The question is what biaxial strain in the (0001) plane brings the minimum direct gap of SiGe (wurtzite) to 0.845 eV, give or take 0.020 eV. It is settled by PBE calculations in GPAW. The structures had been relaxed beforehand with r2SCAN. Calculations are limited to -2.4, -1.6, -0.8 and 0 %.

First run at 0 %: the result is 0.546 eV. -1.6 % comes next and gives 0.832 eV. The opening run, made at the end of the range, came out too low, which left only one direction to search. The result is within the tolerance. The search is complete after two runs.